Question: at which pressure does the mean nearest-neighbour distance of CaZnTeSe (R3m) reach 2.795 Å, within 0.004 Å? Answered with PET-MAD-S 1.6 calculations in UPET 0.3.1. The available settings are 0, 1.5, 3 and 6 GPa, and no runs can be made at other values.

At 0 GPa the calculation gives 2.836 Å. The last result is too high, and pressure usually brings the atoms closer together. The next run therefore uses 3 GPa and gives 2.796 Å. This meets the target within the tolerance, and no further runs are needed.